The task is to find the shear strain between [11-20] and [0001] that brings the Fermi velocity of TaWC2 (R-3m) to 7.482 ×10⁵ m/s, within 0.004 ×10⁵ m/s. Each run is a calculation with LDA in GPAW 26.7.0. The allowed settings are 0, +1.12, +2.25 and +3.38 %, and no others.

Start with a run at +2.25 %. This gives 7.450 ×10⁵ m/s. We are below the target. To find the direction, we make a second run at 0 %. It yields 7.503 ×10⁵ m/s. From the last two points, a straight line predicts the target at roughly +0.9 %. We choose +1.12 %, which is closest. The result is 7.481 ×10⁵ m/s. The tolerance is met. The search took three runs.

Here are all the runs in a single table. The rows follow the sequence of the work.

| strain (%) | mean Fermi velocity (×10⁵ m/s) |
|---|---|
| 2.25 | 7.450 |
| 0 | 7.503 |
| 1.12 | 7.481 |